The question was which of 16 crystals that contain aluminium has a bulk modulus of 172.0 GPa, to within 6.0 GPa. I calculated the bulk modulus for one candidate at a time with PET-OMat-S in UPET. Here are the formation energies of the candidates, as known from previous calculations:

```json
[
  {"candidate": "AlGa4As5", "structure": "Cm", "formation energy (eV/atom)": -0.361},
  {"candidate": "TiAlIrRu", "structure": "P4mm", "formation energy (eV/atom)": -0.895},
  {"candidate": "NbAl6W", "structure": "Cmmm", "formation energy (eV/atom)": -0.278},
  {"candidate": "Al2Ni7Sn2", "structure": "P-6m2", "formation energy (eV/atom)": -0.263},
  {"candidate": "Sc5Al2N7", "structure": "C2/m", "formation energy (eV/atom)": -1.684},
  {"candidate": "Al4GaCo5", "structure": "P4/mmm", "formation energy (eV/atom)": -0.540},
  {"candidate": "TiTaAl10", "structure": "P312", "formation energy (eV/atom)": -0.182},
  {"candidate": "Al2SbP", "structure": "R3m", "formation energy (eV/atom)": -0.305},
  {"candidate": "Al2CuRu3", "structure": "P-3m1", "formation energy (eV/atom)": -0.275},
  {"candidate": "Al8CoPtRh4Ru2", "structure": "I4mm", "formation energy (eV/atom)": -0.922},
  {"candidate": "AlGa3SbAs2P", "structure": "Pm", "formation energy (eV/atom)": -0.316},
  {"candidate": "YZn4Al8", "structure": "I4/mmm", "formation energy (eV/atom)": -0.098},
  {"candidate": "Al5Cu4Pt", "structure": "C2/m", "formation energy (eV/atom)": -0.388},
  {"candidate": "AlInB6N8", "structure": "Cm", "formation energy (eV/atom)": -0.733},
  {"candidate": "Al3Ga3As2N4", "structure": "Pmm2", "formation energy (eV/atom)": -0.515},
  {"candidate": "AlGaSbAs", "structure": "Pm", "formation energy (eV/atom)": -0.240}
]
```

Within crystals that contain aluminium, earlier results point to a lower bulk modulus for those with a higher formation energy in most cases, so I used that as a guide.

For NbAl6W, the first candidate, the bulk modulus came out as 132.1 GPa. That is too low, so the next candidate had a lower formation energy: Al4GaCo5, at -0.540 eV/atom. It gave 174.9 GPa. So this is the crystal in question, and the search ended after two runs.